Searching crystals that contain tellurium for a given density

Which of these 12 crystals that contain tellurium has a density of 5.0 g/cm³, within 0.1 g/cm³? The density is calculated with PBE in VASP, one candidate at a time.

Each candidate's mean atomic mass is already available, as listed here.

| candidate | structure | mean atomic mass (u) |
|---|---|---|
| SnTe | Immm | 123 |
| Zn3CdTe4 | P1 | 102 |
| TiTe | zinc blende | 88 |
| BiTe4 | Cmmm | 144 |
| TiTe2 | C2/m | 101 |
| Si2Bi2Te | I4/mmm | 120 |
| Be7Te | P-6m2 | 24 |
| Cd3HgTe4 | P4/mmm | 131 |
| ZrIn2Te2 | P-6m2 | 115 |
| Si3Sb2Te | P-6m2 | 76 |
| Bi3Te2S | P3m1 | 152 |
| BeTe | wurtzite | 68 |

For crystals that contain tellurium, earlier results point to a simple pattern: the mean atomic mass and the density tend to rise together. A higher mean atomic mass mostly means a higher density, and the choice follows from that. The search starts with Bi3Te2S, which gives 6.1 g/cm³. That is too high, so the next candidate has a lower mean atomic mass: Si2Bi2Te, with 120 u. It gives 6.7 g/cm³. Against the rule of thumb, Si2Bi2Te ends up further from the target. Clearly the mean atomic mass is not the only thing that matters here, so the search continues. To bring the value down, a crystal with a lower mean atomic mass is needed. BeTe, with a mean atomic mass of 68 u, gives 5.0 g/cm³. That matches 5.0 g/cm³ within the tolerance, so this crystal is the one sought, found after three runs.